The runs below seek the biaxial strain in its plane at which WMoTe4 (single layer) has an electron affinity of 3.871 eV, within 0.020 eV. All of them were carried out with PBE in GPAW. Runs can be carried out at -2.4, -1.2, 0, +1.2 and +2.4 % and at no other settings.

The first run, at 0 %, gives 3.723 eV.
This is too low, and a single run does not show which way to move, so a second run is made at +1.2 %, which gives 3.872 eV.
The result falls within the tolerance around the target 3.871 eV, which ended the search after two runs.